**Crystals with the Heusler structure that contain copper: selection by elastic constant C44**

Calculations with PBEsol in Quantum ESPRESSO, made for one candidate at a time, are used to identify which of 14 crystals with the Heusler structure that contain copper has an elastic constant C44 of 56 GPa, within 3 GPa. Earlier calculations give the formation energy of each candidate, as listed below.

```
candidate  formation energy (eV/atom)
LiZnCu2                         -0.09
ScInCu2                         -0.36
CuRh2Sn                         -0.36
MgZnCu2                         -0.09
Ga2CuIr                         -0.21
TaGaCu2                          0.08
CdCu2Pb                          0.26
ZrZnCu2                         -0.25
Al2CoCu                         -0.37
LiCu2Ge                         -0.20
CuPd2Sn                         -0.42
Al2NiCu                         -0.45
ZrAlCu2                         -0.38
YCu2Pb                          -0.21
```

Earlier results for crystals with the Heusler structure that contain copper show that those with a higher formation energy mostly have a lower elastic constant C44, and this guides the choice.

First in line is CuRh2Sn. Its calculated elastic constant C44 is 113 GPa. Since the result exceeds the target, the next candidate is TaGaCu2, with a higher formation energy of 0.08 eV/atom. Its result is 56 GPa. With this value inside the tolerance, the search is complete after two runs.